**Target maximum zone-centre phonon frequency without LO shift of MgZnSe2 (P3m1) and the corresponding biaxial strain in the (0001) plane**

For MgZnSe2 (P3m1), the biaxial strain in the (0001) plane that brings the maximum zone-centre phonon frequency without LO shift to 304 cm⁻¹ within 1 cm⁻¹ was sought through calculations with PET-MAD-S 1.6 in UPET. Runs are restricted to the settings -1.6, -0.8, 0, +0.8 and +1.6 %.

A first run was made at 0 % and gave 294 cm⁻¹.

As the value was too low and the direction of change was not yet known, a second run was made at −1.6 %. It gave 304 cm⁻¹. This result is within the tolerance, so the search was concluded.